So, for GaN (wurtzite): which biaxial strain in the (11-20) plane brings its volume per atom to 10.90 Å³, to within 0.02 Å³? We'll work it out with Tersoff, using LAMMPS 22 Jul 2025. Keep in mind that the choices are -3.6, -2.4, -1.2 and 0 %. We can't do a run at any other setting.

At 0 %, the result is 11.38 Å³. We know that stretching a crystal usually gives it more volume. With the current value too high, the sensible next step is -1.2 %, and that gives 11.22 Å³.

A straight line through the last two runs hits the target at about -3.6 %. The nearest setting we can use is -3.6 %, which gives 10.90 Å³. This result meets the target within the tolerance, and with three runs made, we're finished.